# Screening crystals of space group R3 for a set band gap

Which of 12 crystals of space group R3 has a band gap of 2.6 eV, within 0.1 eV? We calculate the band gap of one candidate at a time with PBE in SIESTA. The following table gives the known mean atomic mass of each candidate.

```
candidate     mean atomic mass (u)
YAlIn2O6                     44.15
Al3GaIn4S12                  49.73
Al3GaIn4O12                  40.10
ZrZn2GeO6                    39.06
Co6PdPtSi8                   54.99
KLiTaNbO6                    41.59
Na2V3MnO8                    27.27
Al3GaIn4Se12                 77.88
ScAlInBiO6                   49.17
Li2TaPO6                     32.18
TiFe2BiO6                    46.45
Co3IrSi3Ge                   65.74
```

Among crystals of space group R3, a higher mean atomic mass mostly goes with a smaller band gap, according to earlier results. The search uses this to pick its next candidate.

Co6PdPtSi8 goes first, with a band gap of 0.0 eV.

Too low. We turn to Li2TaPO6, whose mean atomic mass is lower at 32.18 u, and obtain 3.5 eV.

On a straight line, the target sits at a mean atomic mass around 38.05 u. We pick ZrZn2GeO6, whose mean atomic mass of 39.06 u comes closest, and obtain 3.0 eV.

The last two results, joined by a straight line, suggest a mean atomic mass of about 44.56 u. Among those left, YAlIn2O6 (44.15 u) fits best. Its result is 2.0 eV.

A linear estimate from the last two results points to a mean atomic mass near 41.10 u. The closest candidate left is KLiTaNbO6, at 41.59 u, which yields 2.6 eV.

That matches the target of 2.6 eV, and the search ends after five runs.